This search looks for the thickness of a film with (11-20) faces at which CaSi2 (CdI2 type) reaches a density of states near the Fermi level of 0.49 states/eV per atom, within 0.01 states/eV per atom. I ran the calculations with PBEsol in VASP. The available settings are limited to 5.8, 7.7, 9.7 and 11.6 Å, and I have no runs at any other value.

The first run, at 9.7 Å, gave 0.26 states/eV per atom. With the value too low and only one run done, I chose 7.7 Å as a probe. It gave 0.37 states/eV per atom.

That moved toward the target but fell short. Going further, to 5.8 Å, gave 0.48 states/eV per atom. The result lies within the tolerance of the target, so no further runs are needed.